### Searching crystals of space group Imm2 for a target band gap

To determine which of 9 crystals of space group Imm2 has a band gap of 1.21 eV (tolerance 0.09 eV), successive r2SCANh calculations were performed in VASP, one candidate at a time. All calculations were carried out on structures relaxed beforehand with PBEsol.

For each candidate the mean atomic mass is already available, and the values are listed below.

```
candidate    mean atomic mass (u)
GaIn4Sb3As2                 104.4
GaB2P3                       30.7
B3PN2                        15.2
BaSrTi2O6                    41.7
GaB2As3                      52.7
CsRbSnI5Cl                  111.9
AlIn2Sb2As                   95.8
ZrHfTi2O8                    41.1
SrTi2PbO6                    48.7
```

The selection relied on a trend seen in earlier results for crystals of space group Imm2, in which a higher mean atomic mass usually accompanies a smaller band gap. The initial candidate was GaIn4Sb3As2, whose band gap came out at 0.42 eV. The result lies below the target. The next candidate, AlIn2Sb2As, has a lower mean atomic mass (95.8 u) and gave 0.96 eV. With the result below the target, the search moved to GaB2As3, whose mean atomic mass is lower at 52.7 u, and obtained 1.20 eV. As the value lies within the tolerance, this is the crystal sought, found after three runs.